The task is to find which of 9 crystals that contain ruthenium has a Fermi velocity of 6.59 ×10⁵ m/s, within 0.20 ×10⁵ m/s. We calculate the Fermi velocity one candidate at a time with PBE in SIESTA. A prior LDA relaxation fixes the structures used here. Each candidate's mean atomic mass is already known and appears below.

| candidate | structure | mean atomic mass (u) |
|---|---|---|
| Mn2CoRu | Pmmm | 67 |
| Al2PdRu | P4/mmm | 65 |
| NiRu | C2/m | 80 |
| Al2NiRu | P4/mmm | 53 |
| AlRu | CsCl type | 64 |
| TaMnAlRu | F-43m | 91 |
| Al2CoRu | P4/mmm | 53 |
| Al2CuRu | P4/mmm | 55 |
| AlRu | R-3m | 64 |

Within crystals that contain ruthenium, a higher mean atomic mass mostly means a lower Fermi velocity, as earlier results show. This trend steers the selection.

The search begins with NiRu. Its Fermi velocity comes out at 3.37 ×10⁵ m/s. The value undershoots, so we select Al2CuRu, whose mean atomic mass of 55 u is lower. This gives 6.53 ×10⁵ m/s. That result matches the target within the tolerance, and this crystal is the one the search looks for.